Which of the crystals that contain selenium has the wanted maximum atomic spin moment

Using LDA in VASP, candidates among 9 crystals that contain selenium are calculated one by one until one has a maximum atomic spin moment within 0.10 μB of 4.04 μB. The crystal structures were relaxed beforehand with another method, PBEsol.

Earlier calculations give the following values of density of states near the Fermi level for the candidates.

| candidate | DOS within 0.2 eV of the Fermi level (states/eV per atom) |
|---|---|
| ThMnSe3 (Cmcm) | 0.305 |
| Mn2NiSe2S (P3m1) | 0.572 |
| MnZnSeS (R3m) | 0.595 |
| Mn2FeSe2S (P3m1) | 0.844 |
| BaFe2Se4 (I4/m) | 0.800 |
| MnHgSeS (R3m) | 0.543 |
| ZrHfVSe6 (P3m1) | 0.607 |
| Sr2NiMoSe6 (Fm-3m) | 0.890 |
| Mn2CuSe2S (P3m1) | 0.533 |

To choose the next candidate, use the trend seen earlier for crystals that contain selenium: those with a higher density of states near the Fermi level mostly have a smaller maximum atomic spin moment.

1. Starting with ZrHfVSe6, the result is 1.67 μB.
2. To bring the value up, ThMnSe3 is taken next, since its density of states near the Fermi level is lower (0.305 states/eV per atom). The result is 3.97 μB.

The search therefore ends here, after two runs, with the crystal that reaches 4.04 μB.